On the longitudinal speed of sound of crystals of space group P-62m and the search for a target value

The aim is to find, among 13 crystals of space group P-62m, a crystal whose longitudinal speed of sound equals 3.6 km/s to within 0.1 km/s. Candidates are evaluated successively by PET-OMat-S calculations with UPET 0.3.1. Known values of mean atomic mass for the candidates are given below.

| candidate | mean atomic mass (u) |
|---|---|
| NiRu2 | 86.94 |
| ZrTiSi | 55.73 |
| MnPdSi | 63.15 |
| Hf6Ga2Re | 155.18 |
| PdPtSi | 109.86 |
| Co9RhIr2 | 84.81 |
| Ti3Co3SiGe2 | 54.86 |
| TiCrB | 36.89 |
| Zr3Ti3SiGe2 | 65.62 |
| TiMoSi | 57.30 |
| HfTiTe2 | 120.39 |
| NiRuSi | 62.62 |
| Hf6Ga2W | 154.91 |

Earlier results for crystals of space group P-62m show that those with a higher mean atomic mass mostly have a lower longitudinal speed of sound. This tendency guides the choice of candidates.

The search starts with Ti3Co3SiGe2, which gives 6.4 km/s.

With the result too high, Hf6Ga2W is selected for its higher mean atomic mass (154.91 u). Its calculated value is 3.6 km/s.

With this result, the desired crystal has been found after two runs in total.